**Na2Te (antifluorite): the pressure at which a target density is reached**

It is to be determined at which pressure a density of 3.042 g/cm³ ± 0.050 g/cm³ is obtained for Na2Te (antifluorite). PBE calculations are run in VASP for this. No settings other than 0, 2, 4 and 6 GPa are accessible for the runs.

A starting run at 6 GPa yields 3.591 g/cm³.

It is known that pressure raises the density. With the current value too high, the search was therefore moved to 2 GPa, which gave 3.202 g/cm³.

A straight line through the last two runs reaches the target at about 0.4 GPa. The nearest available setting, 0 GPa, gives 2.942 g/cm³.

Between the neighbouring settings 0 GPa and 2 GPa the target of 3.042 g/cm³ is crossed, yet neither result falls within the tolerance. The best result, 2.942 g/cm³, was obtained at 0 GPa. If a straight line is drawn between the two results, 3.042 g/cm³ is reached at about 0.8 GPa.